We searched for the share of Te replaced by Se that brought the band gap of GaTe (single layer) to 2.965 eV, within 0.030 eV, using GLLB-SC calculations in GPAW. All structures used here had first been relaxed with PBE. Runs could be carried out only at 0, 33.3, 50, 83.3 and 100 %.

At 0 %, the first calculation gave 2.261 eV. The first result, obtained at the end of the available range, was too low. Only one direction was left to search, and 50 % was tried next. It gave 2.349 eV.

Going further in the same direction, we ran the calculation at 83.3 % and obtained 2.777 eV. A straight line through the last two runs reached the target at about 98 %. The nearest available setting was 100 %, which gave 2.947 eV. With this result inside the tolerance, the search was complete after four runs.

For reference, the runs described above are given below in the order in which they were performed.

```
share replaced (%)  band gap (eV)
0                           2.261
50                          2.349
83.3                        2.777
100                         2.947
```